**Finding the thickness of a film with (100) faces that gives GaAlP2 (P-4m2) the wanted electron affinity**

The question here is at which thickness of a film with (100) faces the electron affinity of GaAlP2 (P-4m2) reaches 4.468 eV, within 0.030 eV. I answer it with calculations using PBEsol+D3 in GPAW. All structures had first been relaxed using PBE. The calculations can be set up at 5.8, 9.7, 13.6 and 17.5 Å, and at no other settings.

The run at 13.6 Å comes out at 4.565 eV.

The value is too high, but one point does not show the direction. I try 5.8 Å next, which gives 5.137 eV.

The direction was wrong. On the other side, at 17.5 Å, the value is 4.455 eV.

With this result inside the tolerance, the search is complete after three runs.

The table below lists all runs described above, in the order in which they were made.

| thickness (Å) | electron affinity (eV) |
|---|---|
| 13.6 | 4.565 |
| 5.8 | 5.137 |
| 17.5 | 4.455 |